### Looking through crystals that contain bismuth for a given mean nearest-neighbour distance

The question is which of 16 crystals that contain bismuth has a mean nearest-neighbour distance of 2.546 Å, within 0.050 Å. I calculated the mean nearest-neighbour distance for one candidate at a time, with SCAN in VASP 6.6.1.

This table lists the known mean atomic mass of every candidate.

| candidate | structure | mean atomic mass (u) |
|---|---|---|
| Sc3BiO6 | R3 | 43.98 |
| NaBi | P4/mmm | 115.98 |
| AlTlBi2 | P4/mmm | 162.33 |
| InNiBi | half-Heusler | 127.50 |
| LuIn2Bi2As | P-6m2 | 149.58 |
| SnPbBi2O6 | Pmm2 | 83.99 |
| VBiSe4 | Cm | 95.97 |
| ZrPbBi2O6 | Pmm2 | 81.24 |
| InBi | CsCl type | 161.90 |
| NiBi | NiAs type | 133.84 |
| Sc2AlBiO6 | R3 | 42.19 |
| SrPd2BiP | I4mm | 108.08 |
| Mg2BiSb3O12 | Cmm2 | 45.27 |
| GaTlBi2 | P4/mmm | 173.02 |
| BiAsSe4 | Cm | 99.96 |
| Ca2TaBiO6 | C2/m | 56.61 |

Earlier results for crystals that contain bismuth show that those with a higher mean atomic mass mostly have a larger mean nearest-neighbour distance. I used that to choose among the candidates.

SrPd2BiP came first. Its mean nearest-neighbour distance is 2.660 Å.

Too high, so I picked BiAsSe4, whose mean atomic mass is lower at 99.96 u. Its result is 2.567 Å.

So this is the crystal that meets 2.546 Å.